This section records a search among 14 crystals that contain gallium for one with a minimum direct gap of 2.1 eV, within 0.1 eV. Each candidate was calculated in turn with r2SCAN+D3(BJ) in GPAW. Values of the volume per atom from earlier calculations are available for all candidates. They are listed here.

```
candidate           volume per atom (Å³)
GaN (zinc blende)                  11.61
GaInSe2 (R3m)                      26.77
AlGa2As2P (I-4m2)                  21.81
GaTe (C2/m)                        30.28
GaIn3TeSe3 (Pm)                    29.53
Al2Ga6TeSe7 (P3m1)                 25.30
GaInSeS (R3m)                      25.31
GaInTe2 (P6_3mc)                   32.89
AlGaO3 (R3m)                       10.37
Ga4As3P (Cm)                       21.98
GaS (R-3m)                         21.69
GaTeCl (Pnnm)                      28.48
GaIn3Te4 (P3m1)                    34.30
GaTlTeSe (R3m)                     29.94
```

I relied on a trend seen in earlier results for crystals that contain gallium: where the volume per atom is larger, the minimum direct gap mostly falls.

1. For the first candidate, GaInSeS, the minimum direct gap is 1.3 eV.
2. That is too low, so I turned next to a crystal with a smaller volume per atom: GaS, whose volume per atom is 21.69 Å³. It gives 2.1 eV.

This crystal meets the target of 2.1 eV, and I ended the search here.